Selection of a crystal from crystals that contain titanium for a set volume per atom

A search was made among 9 crystals that contain titanium for a volume per atom of 12.538 Å³, within 0.200 Å³, with each candidate calculated in turn using PBEsol in SIESTA 5.4.2. The candidates are listed below together with their mean atomic mass, which was known in advance.

```
candidate,structure,mean atomic mass (u)
LaTi2BiO6,R32,54
TiSn3O8,C222,44
HfTiSi2O8,Cmmm,34
HfTiSiGe,Pmmm,82
Ba2SrTi3O9,Cmmm,43
Ti2NiPt3Si2,Pm,99
TiMoC,R3m,52
TiMoS3,P2_1/m,48
BaCaTi2O6,P4/mmm,37
```

Earlier work on crystals that contain titanium had shown a general tendency for a higher mean atomic mass to accompany a larger volume per atom, and the search followed this tendency.

The first calculation, for BaCaTi2O6, yielded 11.983 Å³. To raise the result, a candidate with a higher mean atomic mass was selected, namely Ba2SrTi3O9 (43 u). It gave 12.347 Å³. With this result the search was complete, as the crystal met the target.